At which thickness of a film with (001) faces does the minimum direct gap of BaSe (rock salt) reach 2.59 eV, to within 0.01 eV? Calculations with r2SCAN in VASP 6.6.1 answer the question. The available runs cover 6.7, 10, 13.3 and 16.7 Å and nothing in between.

The search opens at 16.7 Å, where the result is 2.32 eV.

With the first run at an extreme setting already falling short, the search can move in one direction only. It continues with 13.3 Å and obtains 2.36 eV.

That step went the right way but not far enough, so the next run goes further, to 10 Å. It gives 2.40 eV.

The result is closer, but not yet at the target, so we continue to 6.7 Å and get 2.58 eV.

The value meets the target of 2.59 eV within the tolerance. The search is complete after four runs.